Question: at which biaxial strain in its plane does the ionisation energy of Bi2TeSe2 (single layer) reach 5.83 eV, within 0.01 eV? Calculations with RPBE+D3 in GPAW answer it. Runs are possible only at -1.6, -0.8, 0, +0.8 and +1.6 %.

At 0 %, the first result is 5.88 eV.

That is too high. One run does not show which way to go, so a second run follows at +0.8 %. It gives 5.91 eV.

The last two runs, joined by a straight line, point to about -1.33 %. The next run, at -1.6 %, the nearest available setting, gives 5.79 eV.

A straight line through the last two results puts the target at roughly -0.80 %. At -0.8 %, the nearest setting available, the value is 5.83 eV.

This lies within the tolerance, so the search ends after four runs.